### Finding the biaxial strain in the (001) plane that gives RbMnF3 (cubic perovskite) a chosen mean nearest-neighbour distance

The question is which biaxial strain in the (001) plane brings the mean nearest-neighbour distance of RbMnF3 (cubic perovskite) to 2.280 Å, within 0.001 Å. Calculations with PBEsol in Quantum ESPRESSO answer it. The set of possible settings is limited to -2, -1, 0, +1 and +2 %.

First setting: 0 %. Result: 2.277 Å.

The value so far is too low. It is known that stretching a crystal usually moves its atoms apart. This points to +1 %. The run there gave 2.280 Å.

The value falls inside the tolerance. The search took two runs in all.